Among 10 crystals of three elements, I looked for one with a longitudinal speed of sound of 5.73 km/s, within 0.20 km/s, calculating the longitudinal speed of sound with SevenNet-l3i5+D3(BJ) in SevenNet for one candidate at a time. Each candidate's mean atomic mass, known in advance, is given below:

| candidate | mean atomic mass (u) |
|---|---|
| YScO3 (Pnma) | 36 |
| GaIn5Sb6 (Cm) | 115 |
| ScPdAs (half-Heusler) | 75 |
| ZnCdSe2 (P-4m2) | 84 |
| HfGeO4 (Cmmm) | 53 |
| Na3LiS4 (P-3m1) | 26 |
| Al4GeO8 (C2/m) | 24 |
| Ga2AsP (P-4m2) | 61 |
| AgGaS2 (I-42d) | 60 |
| Si3Sn3N8 (Imm2) | 39 |

The search was guided by a trend seen in earlier results for crystals of three elements, namely that a higher mean atomic mass mostly comes with a lower longitudinal speed of sound.

1. The first calculation, for ZnCdSe2, gave 3.70 km/s.
2. To bring the value up, the next crystal needed a lower mean atomic mass. I took AgGaS2, with 60 u, and the result was 4.28 km/s.
3. Since this falls short of the target, I turned to a crystal with a lower mean atomic mass, namely Si3Sn3N8 (39 u), and obtained 7.83 km/s.
4. A linear estimate from the last two results gives a mean atomic mass of about 51 u. The closest remaining candidate is HfGeO4, with 53 u, which gave 6.81 km/s.

I regret that the search ended without finding a crystal that meets the requirement. By the rule that guided it and by the results obtained, the mean atomic mass of the wanted crystal should fall between 53 u and 60 u. No untried candidate lies in that interval. Of all the crystals computed, HfGeO4 came closest, with 6.81 km/s.